**On the biaxial strain in the (001) plane required for a given mean nearest-neighbour distance of CoNiRuSi6 (Imm2)**

Calculations with PET-OMat-S, performed in UPET, are used to determine the biaxial strain in the (001) plane at which CoNiRuSi6 (Imm2) attains a mean nearest-neighbour distance of 2.344 Å, to within 0.001 Å. The set of settings at which calculations were possible is limited to -1, -0.5, 0, +0.5 and +1 %.

A first run is made at -1 %, giving 2.340 Å. At this stage the result is too low. It is known that stretching a crystal usually moves its atoms apart, and the search therefore moves to -0.5 %. This setting gives 2.344 Å. This lies within the tolerance around the target of 2.344 Å, and the search ends after two runs.